Screening crystals of four elements for a target effective hole mass

We search 13 crystals of four elements for one with an effective hole mass of 1.27 mₑ, give or take 0.08 mₑ, running PBE in CP2K for one candidate at a time. The structures come from an earlier relaxation with LDA, a different method from the one used here. The band gaps of the candidates come from earlier calculations and are listed below.

| candidate | band gap (eV) |
|---|---|
| Zn2GeSnO6 (R3) | 1.96 |
| AlGaIn4N6 (P3m1) | 0.40 |
| Zn3Cd2Se2S3 (R3m) | 1.22 |
| TaNbH2O6 (R32) | 2.15 |
| YSc2In2N5 (R3m) | 0.70 |
| Zr2TeSO2 (P2_1) | 1.52 |
| Hf2GeSnO8 (Immm) | 2.21 |
| KTlTeCl6 (R-3m) | 2.24 |
| KTlTeCl6 (F-43m) | 2.24 |
| LuScAlN3 (Imm2) | 0.34 |
| Ti2SnPbO6 (P4/mmm) | 1.16 |
| ScHf2NbO8 (Cmm2) | 2.69 |
| TaSn2BiO6 (I4/m) | 1.06 |

Within crystals of four elements, earlier results show that a larger band gap mostly means a larger effective hole mass. The search relies on this rule for these crystals only.

Zn3Cd2Se2S3 goes first, with an effective hole mass of 0.33 mₑ.

The result lies below the target. Next is TaNbH2O6, whose band gap is larger (2.15 eV), and it yields 0.79 mₑ.

Below target, so a larger band gap is next: ScHf2NbO8 (2.69 eV) gives 1.94 mₑ.

Above target, so a smaller band gap is next: Hf2GeSnO8 (2.21 eV) gives 1.65 mₑ.

The search ends with no match after four runs. Judging by the results and the guiding rule, the wanted band gap lies between 2.15 eV and 2.21 eV, but the untried candidates offer nothing there. The best result remains 1.65 mₑ for Hf2GeSnO8.